Among 10 films that contain tantalum, one with a density of states near the Fermi level of 0.52 states/eV per atom, within 0.03 states/eV per atom, is sought. Calculations use PBEsol in GPAW, for one candidate at a time.

For each candidate, the mean nearest-neighbour distance is known from earlier work. The table collects these results.

```
candidate        crystal structure                    film  mean nearest-neighbour distance (Å)
TaNbAl6(010)                  C2/m                   9.6 Å                               2.6925
TaNb2C3(001)                I4/mmm                   6.7 Å                               2.1513
Ta2NbC3(001)                  Immm                   9.4 Å                               2.1616
TaVC2(10-10)                  R-3m                   5.3 Å                               1.9643
Ta5Nb9W6(110)                    –  12 Å, W at the surface                               2.7089
TiTa2(0001)                  P-3m1                  14.1 Å                               2.7030
ScTaGa2As2(110)               F222                   4.4 Å                               2.5540
TaNbAsP(100)                  Imm2                   5.0 Å                               2.4754
TaB2(11-20)                 P6/mmm                   6.2 Å                               1.9742
TaNbN2(100)                   Imm2                   7.3 Å                               2.1292
```

Earlier work on films that contain tantalum shows a trend. A larger mean nearest-neighbour distance mostly comes with a higher density of states near the Fermi level. The next candidate is chosen with this in mind. First comes TiTa2(0001). Its result is 1.67 states/eV per atom. Too high. The next candidate should have a smaller mean nearest-neighbour distance. TaB2(11-20), at 1.9742 Å, gives 0.21 states/eV per atom. The last two results suggest, on a straight line, a mean nearest-neighbour distance of about 2.1289 Å. So TaNbN2(100) comes next, with 2.1292 Å. It gives 0.53 states/eV per atom. This meets the target of 0.52 states/eV per atom, so the search ends here.